This entry follows a search among 9 crystals that contain gallium for a Debye temperature of 219 K, to within 9 K. Each candidate was calculated in turn with r2SCAN in the unnamed plane-wave code. The candidates are listed below together with their mean atomic mass, which was already available.

```
candidate	structure	mean atomic mass (u)
AlGa2In3N6	P31m	49.58
Al3Ga2InAs6	P31m	65.40
AlGaInAs3	Cm	72.72
Ga2InAs3	P6_3mc	79.84
Ga2CuAgTe2Se2	C2	90.50
Sc4GaN5	Immm	31.96
Ga3AlAs4	P-4m2	66.98
HfZn3Al2Ga	C2/m	71.19
GaIn5As6	P31m	91.11
```

Among crystals that contain gallium, a higher mean atomic mass has mostly gone with a lower Debye temperature in earlier results, and the search uses this.

The search begins with Ga3AlAs4, which gives 361 K. Too high, so we looked for a higher mean atomic mass. The choice is Ga2InAs3, whose mean atomic mass is 79.84 u, and the result is 303 K. Above the target, so the search turns to a higher mean atomic mass. For Ga2CuAgTe2Se2, with a mean atomic mass of 90.50 u, the result is 223 K. This crystal is the one we were looking for, so the search stops here.